I searched for the biaxial strain in the (100) plane that gave TiAl (P4/mmm) a volume per atom of 17.00 Å³ within 0.04 Å³, calculating each setting with MEAM in LAMMPS. The set of settings open to calculation was -2.4, -1.2, 0, +1.2 and +2.4 %, and nothing else.

I started at 0 %, which gave 16.55 Å³.

With the result too low, I used the fact that stretching a crystal usually gives it more volume to pick the side of the next step. +2.4 % gave 16.98 Å³. The result was within the tolerance, which ended the search after two runs.